Using UPET 0.3.1 with PET-OMat-S+D3(BJ), we calculate the formation energy of 10 crystals of space group Cm, one at a time, looking for a value of −0.4625 eV/atom within 0.0300 eV/atom. The mean atomic mass needs no calculation, as it is known for all candidates. It is shown in the table below.

| candidate | mean atomic mass (u) |
|---|---|
| Bi4TeSe3S2 | 126.5 |
| MnCdTe2 | 105.6 |
| InBiS3 | 84.0 |
| WMoTe4 | 131.7 |
| GaIn2SbAs2 | 95.2 |
| CsKSe3 | 81.8 |
| MnHgTe2 | 127.7 |
| Bi2I5Br | 141.5 |
| MnZnTe2 | 93.9 |
| Sc2Al2GaInN6 | 34.4 |

To guide the choice, we rely on earlier results for crystals of space group Cm: where the mean atomic mass is higher, the formation energy is mostly higher as well. The search begins with GaIn2SbAs2, for which the result is −0.1311 eV/atom. The result is above the target, so we move to a crystal with a lower mean atomic mass. We choose CsKSe3 (81.8 u), which gives −0.8234 eV/atom. The last two results, joined by a straight line, point to a mean atomic mass near 88.8 u. We therefore try InBiS3 (84.0 u), the nearest remaining candidate, and obtain −0.4702 eV/atom. That matches the target of −0.4625 eV/atom within the tolerance, and the search is complete after three runs.